The pressure is sought at which the band gap of InCuO2 (P6_3/mmc) comes to 0.450 eV, within 0.008 eV. The band gap is calculated with revTPSS in VASP. The crystal structures were relaxed beforehand with PBEsol. The admissible settings are 0, 2, 4 and 8 GPa, and no others.

Run 1 (0 GPa): 0.369 eV.

Since the first run already sat at an end of the range and came out too low, every remaining candidate lies on one side of it. Next: 2 GPa. Result: 0.413 eV.

By a straight line through the last two points, the target lies at about 3.7 GPa. Next run at 4 GPa, the nearest possible setting, gives 0.454 eV.

That meets the target of 0.450 eV within the tolerance, so no further run is needed.